Our target is a volume per atom of 12.594 Å³ for TiCo3Ru3Mo (P4mm), within 0.010 Å³. We vary the pressure and calculate each setting with r2SCAN in VASP 6.6.1. Runs are available at 0, 2, 4 and 6 GPa and at no other setting, so the answer must be one of these.

Our first setting is 0 GPa. It gives 12.685 Å³. So far the result is too high. We know that pressure lowers the volume per atom. This points us to 4 GPa, and the run there gives 12.505 Å³.

If we draw a straight line through the last two results, it hits the target near 2.0 GPa. At 2 GPa, the nearest setting, we obtain 12.593 Å³. After three runs, 2 GPa gives 12.593 Å³, which meets the target.